Searching crystals that contain titanium for a given elastic constant C44

This entry searches 11 crystals that contain titanium for one with an elastic constant C44 of 44.4 GPa, within 6.0 GPa. Each candidate is calculated in turn with r2SCAN in the unnamed plane-wave code. From earlier calculations, the candidates have the following values of formation energy.

| candidate | structure | formation energy (eV/atom) |
|---|---|---|
| YTiSn | P4/nmm | −0.619 |
| Ti5Se4 | I4/m | −1.186 |
| TiAlCu | P3m1 | −0.060 |
| Ti3Ta3Al2 | R32 | −0.195 |
| ZrTiC2 | P4/mmm | −0.953 |
| Ti2InB | P6_3/mmc | −0.462 |
| Ti2AlRu | P4/mmm | −0.560 |
| Ti2CO | R-3m | −1.993 |
| HfTi2C2N | I4mm | −1.337 |
| Hf2TiCN2 | P3m1 | −1.659 |
| TiCu | P4/mmm | −0.039 |

Among crystals that contain titanium, a higher formation energy has mostly gone with a lower elastic constant C44 in earlier results. That is a useful guide for picking the next candidate. The first candidate is Ti2AlRu, and its elastic constant C44 comes out as 83.9 GPa. To bring the value down, a crystal with a higher formation energy is needed. TiAlCu, with a formation energy of −0.060 eV/atom, gives 47.2 GPa. This is the crystal that was being looked for, so the search ends here.